Searching crystals that contain silicon for a given maximum zone-centre phonon frequency without LO shift

The workflow calculates the maximum zone-centre phonon frequency without LO shift of 8 crystals that contain silicon, one at a time. It stops when a result lies within 9.0 cm⁻¹ of 438.2 cm⁻¹. The calculations use MACE-MPA-0 in MACE. Each candidate has a mean nearest-neighbour distance from earlier calculations. These values are collected in the following table.

```
candidate             mean nearest-neighbour distance (Å)
MgCo6Si6 (P6/mmm)                                  2.3582
Ta2NbSiC2 (P-3m1)                                  2.2846
Pd2PtIrSi4 (Pm)                                    2.4355
TiTaSiC (R3m)                                      2.2820
CoPdSiGe (P4mm)                                    2.3866
Fe3Co4Ni2Si3 (P-3m1)                               2.4165
VWSi4 (C2/m)                                       2.5665
SiGeSn2Se8 (Pmmm)                                  2.5852
```

Among crystals that contain silicon, a larger mean nearest-neighbour distance mostly goes with a lower maximum zone-centre phonon frequency without LO shift. The search uses this to choose the next candidate.

The search starts with Fe3Co4Ni2Si3. The result is 287.9 cm⁻¹. The target is higher than this result. The next choice is TiTaSiC, whose mean nearest-neighbour distance is smaller, at 2.2820 Å. It gives 547.2 cm⁻¹. Fitting a straight line to the last two results gives a mean nearest-neighbour distance of about 2.3385 Å. Of the candidates left, MgCo6Si6 is closest, with 2.3582 Å. It yields 440.5 cm⁻¹. This crystal meets the tolerance. The search among candidates is complete.